**Finding the biaxial strain in the (0001) plane that gives Si7SnC8 (P3m1) the wanted density**

Question: at which biaxial strain in the (0001) plane does Si7SnC8 (P3m1) reach a density of 3.998 g/cm³, to within 0.010 g/cm³? The answer comes from PET-OMAD-S calculations run in UPET 0.3.1. Keep in mind that results exist only at -1.6, -0.8, 0, +0.8 and +1.6 %.

At +0.8 %, the first result is 3.826 g/cm³.

So far the result is too low. We know that stretching a crystal usually lowers its density, so the search moves to -0.8 %. That run gives 3.934 g/cm³.

A linear estimate from the last two runs points to about -1.75 %. We use -1.6 %, the closest setting available, and get 3.992 g/cm³.

It is within the tolerance, so the search is done after three runs.